Control of in-plane stress in CoRh (P3m1) by biaxial strain in the (0001) plane

This section searches for the biaxial strain in the (0001) plane that gives CoRh (P3m1) an in-plane stress of 5.76 GPa, with a tolerance of 1.00 GPa. All runs use MACE-MPA-0, as implemented in MACE 0.3.16. The available settings are limited to -2.4, -1.2, +1.2 and +2.4 %.

The search begins at -2.4 %, with a result of -13.63 GPa. Given that more stretching needs more tensile stress and that the present value is too low, the next run uses +1.2 %. Its result is 5.43 GPa. With this result inside the tolerance, the search is complete after two runs.